We searched for the biaxial strain in the (001) plane that brings the strain normal to the plane of NaAlSi (P4/nmm) to -0.53 % within 0.10 %, calculating each setting with PET-OMat-S in UPET. The available runs are restricted to -2, -1, +1 and +2 %, and intermediate settings were not computed.

The first run, at -2 %, gives 1.15 %. The value so far is too high, and since a crystal that is stretched in a plane usually gets thinner across it, the next run moved to -1 %, which gave 0.59 %.

A linear estimate from the last two runs points to about +1.0 %. We used +1 %, as near to this as possible, and found -0.57 %. That is close enough to the target, -0.53 %, and the search stops here after three runs.